For CuInS2 (I-42d), the volume per atom is to be brought to 19.978 Å³, within 0.060 Å³, by choice of pressure. Each run is a calculation with CHGNet 0.3.0+D3(BJ) in the chgnet package. The calculations are restricted to the settings 0, 1.5, 3, 4.5 and 6 GPa.

Starting at 0 GPa gives 20.714 Å³. With the value too high, the next setting is chosen on the side indicated by physics: pressure lowers the volume per atom. This gives 1.5 GPa, with the result 20.300 Å³. Fitting a straight line to the last two runs gives roughly 2.7 GPa. The closest setting is 3 GPa, where the value is 20.016 Å³. The deviation from the target 19.978 Å³ is within the tolerance. The search ends here.